Finding the strain along [001] under uniaxial stress that gives KNbO3 (Amm2) the volume per atom we want

The question here is simple: which strain along [001] under uniaxial stress gives KNbO3 (Amm2) a volume per atom of 12.92 Å³, to within 0.01 Å³? We answer it step by step with PET-OMAD-S calculations in UPET 0.3.1. Only the following settings are available for the runs: -1.2, 0, +1.2 and +2.4 %.

The first run, at 0 %, gives 12.87 Å³. So far the value is too low. Since stretching a crystal usually gives it more volume, the next setting to try is +2.4 %, which gives 12.99 Å³. Fitting a straight line to the last two runs puts the target at about +1.0 %. Running at the nearest available setting, +1.2 %, we obtain 12.93 Å³. This lies within the tolerance, so the search is finished after three runs.